Tuning the density of Zr3Ag (Cu3Au type) by biaxial strain in the (001) plane

At what biaxial strain in the (001) plane is the density of Zr3Ag (Cu3Au type) equal to 7.781 g/cm³, within 0.004 g/cm³? PBEsol calculations in VASP 6.6.1 give the answer. Calculations can be done at -1.5, -1, -0.5 and 0 % and at no other setting.

First run: 0 %, result 7.728 g/cm³. The current value is too low. It is known that stretching a crystal usually lowers its density. This points to −0.5 %, and the run there gives 7.753 g/cm³. A linear estimate from the last two runs puts the target near −1.06 %. The closest setting, −1 %, gives 7.780 g/cm³. Close enough to the target. Search finished after three runs.

All runs described above are collected here in the order of execution.

| strain (%) | density (g/cm³) |
|---|---|
| 0 | 7.728 |
| −0.5 | 7.753 |
| −1 | 7.780 |